## Adjusting biaxial strain in the (11-20) plane to reach a chosen in-plane stress for Al2SbAs (R3m)

For Al2SbAs (R3m), at which biaxial strain in the (11-20) plane does the in-plane stress come to 0.39 GPa within 0.08 GPa? This is settled by CHGNet 0.3.0 calculations in the chgnet package. We can run at -2, -1, +1 and +2 % and at no other settings.

The first run, at -2 %, gives -0.90 GPa. Because more stretching needs more tensile stress, and the current value is too low, -1 % is the setting to try next. It gives -0.45 GPa.

The last two runs, joined by a straight line, point to roughly +0.9 %. Running at +1 %, the nearest available, gives 0.36 GPa. Inside the tolerance, so no further runs are needed. Three runs in all.